Using the unnamed code with r2SCAN, we search for the share of Al replaced by In that gives AlN (wurtzite) a volume per atom of 10.987 Å³, accepting any result within 0.300 Å³ of this value. Only the settings 0, 16.7, 66.7, 83.3 and 100 % are admissible in the runs, which means that the search proceeds over these values alone.

A first calculation at 83.3 % gives a value of 14.580 Å³. This value is too high, and since a single run does not show which way to go, a second run is made at 100 %. It gives 15.591 Å³. A linear estimate based on the two latest runs puts the target near 24 %. Running at 16.7 %, the nearest available setting, we obtain 11.141 Å³. The target of 10.987 Å³ is thus met within the tolerance, which concludes the search.